Using MACE-MPA-0 in MACE 0.3.16, candidates from 8 crystals that contain sodium are calculated one after the other until one has a volume per atom within 0.50 Å³ of 28.50 Å³. The mean atomic mass of each candidate is already known and is listed below.

| candidate | structure | mean atomic mass (u) |
|---|---|---|
| Na2SnO3 | Cmcm | 35 |
| NaLiB2O4 | C2 | 14 |
| NaTi2AsC | P4mm | 41 |
| Na2Si2O5 | Ccc2 | 20 |
| NaAlTeS | Pmm2 | 52 |
| Na3BrCl2 | P-6m2 | 37 |
| NaPd2O3 | R-3m | 47 |
| NaLaZrTiO6 | P2/m | 40 |

For crystals that contain sodium, past results show a higher mean atomic mass usually together with a larger volume per atom. Candidates are picked accordingly.

Starting with Na2Si2O5, the result is 14.23 Å³. Since this falls short, a candidate with a higher mean atomic mass is chosen: NaPd2O3 (47 u), which returns 15.21 Å³. Too low. Next is NaAlTeS, which has a higher mean atomic mass (52 u), giving 28.83 Å³. Close enough to 28.50 Å³. This crystal is the one, found after three runs.